Our task is to find, among 11 crystals of space group P6/mmm, a crystal with a volume per atom of 23.49 Å³, within 0.70 Å³. Each candidate is calculated in turn with PBE, using VASP.

The mean atomic mass of each candidate is known beforehand and is listed below.

```
candidate   mean atomic mass (u)
TaIn2                     136.86
ZnBe2Te2Se                 69.60
Mg2Cd3Te                   85.57
MgPtS3                     63.11
MgCdF4                     35.45
Al2C3                      18.00
KBe5C2                     13.52
BaBi2O3                   100.55
K2Nb2O                     56.00
Ta4Ga                     158.70
B3C                        11.11
```

Our choice is guided by earlier results for crystals of space group P6/mmm, in which a higher mean atomic mass mostly went along with a larger volume per atom. We start with Mg2Cd3Te, whose volume per atom comes out as 25.87 Å³. This is too high, so a crystal with a lower mean atomic mass is chosen next: ZnBe2Te2Se, with a mean atomic mass of 69.60 u. It gives 23.51 Å³. That falls within the tolerance, so the search ends here with this crystal after two runs.